**Adjusting pressure to obtain a given density for InBN2 (P-4m2)**

Calculations with PET-MAD-S 1.6, run in UPET, are used to locate the pressure at which the density of InBN2 (P-4m2) comes to 6.41 g/cm³, with a tolerance of 0.01 g/cm³. Calculations are available at 0, 1.5, 3 and 4.5 GPa and at no other settings.

We begin at 3 GPa, where the calculation yields 6.50 g/cm³. The value so far is too high. Since pressure raises the density, the next setting is 1.5 GPa, which gives 6.46 g/cm³. The linear estimate from the last two runs is about −0.4 GPa, and the nearest available setting, 0 GPa, yields 6.41 g/cm³. Since this falls within the tolerance, the search is complete.